This entry records a search over biaxial strain in the (0001) plane for GaCuS2 (P3m1). The target is a density of 4.46 g/cm³, within 0.01 g/cm³, and each run is a PBE calculation in CP2K. The available runs cover -4.5, -3, -1.5 and 0 % and nothing in between.

Starting at −1.5 %, I obtain 4.27 g/cm³. At this point the value was too low, and it is known that stretching a crystal usually lowers its density. Following that, I tried −3 %, which gave 4.37 g/cm³. A straight line through the last two runs reaches the target at about −4.3 %. The nearest setting available is −4.5 %, which gives 4.46 g/cm³. This result meets the target within the tolerance, and three runs were enough.